**Solution sheet: formation energy of crystals of space group P4_2/mnm**

Goal: a formation energy of -0.5966 eV/atom, within 0.0900 eV/atom. Candidates: 8 crystals of space group P4_2/mnm. Method: LDA in GPAW 26.7.0, one candidate per run. The volume per atom of every candidate is known from earlier calculations. Here they are.

```
candidate	volume per atom (Å³)
VO2	9.3
BeO	7.0
GaSb	29.2
MoO2	10.5
GaN	12.1
AlP	21.0
Ga3Ru	16.9
AlAs	23.5
```

The rule for crystals of space group P4_2/mnm is simple. A larger volume per atom mostly comes with a higher formation energy. So volume per atom guides the search. The first candidate is Ga3Ru. Its formation energy comes out as -0.3934 eV/atom. The result is above the target. We pick a crystal with a smaller volume per atom. This is GaN, at 12.1 Å³. It gives -0.6494 eV/atom. This crystal matches the target. The search ends.